### A crystal with a chosen change in volume per atom from among lead-doped crystals that contain indium

The question here is which of 11 lead-doped crystals that contain indium has a change in volume per atom of 0.4 %, within 0.1 %. The change in volume per atom is calculated with SevenNet-0 in SevenNet, for one candidate at a time. Earlier calculations provide the distance to the site's neighbours for every candidate, as collected below.

| candidate | crystal structure | defect | mean distance to neighbours (Å) |
|---|---|---|---|
| AlGaInBSb4 | Cm | Pb-doped, cell of 32 atoms | 3.01 |
| GaIn2Sb3 | P3m1 | Pb-doped, cell of 24 atoms | 2.99 |
| GaInCu2O4 | P-3m1 | Pb-doped, cell of 32 atoms | 2.37 |
| Al2GaInN4 | P-42m | Pb-doped, cell of 32 atoms | 2.24 |
| In | bcc | Pb-doped, cell of 32 atoms | 3.38 |
| AlInP2 | R3m | Pb-doped, cell of 28 atoms | 2.66 |
| GaInSbP | P3m1 | Pb-doped, cell of 36 atoms | 2.88 |
| AlGaIn2N4 | Pm | Pb-doped, cell of 32 atoms | 2.25 |
| AlIn3N4 | P3m1 | Pb-doped, cell of 32 atoms | 2.25 |
| K2NaInP2 | C2/c | Pb-doped, cell of 24 atoms | 2.83 |
| TiNbInC | P-6m2 | Pb-doped, cell of 32 atoms | 3.13 |

Earlier results for lead-doped crystals that contain indium show that those with a larger distance to the site's neighbours mostly have a smaller change in volume per atom. This guides the choice among the candidates. For the first candidate, Pb-doped AlGaIn2N4, the change in volume per atom is found to be 3.2 %. The value is above the target, and the next candidate is therefore Pb-doped GaIn2Sb3, whose distance to the site's neighbours of 2.99 Å is larger. Its result is 1.4 %. Since the result exceeds the target, we turn to a larger distance to the site's neighbours and take Pb-doped TiNbInC, with 3.13 Å, which gives 0.6 %. As the last result is too high, we move to Pb-doped In, whose distance to the site's neighbours is larger at 3.38 Å, and obtain 0.4 %. That agrees with 0.4 % within the tolerance, so this crystal is the one we were looking for.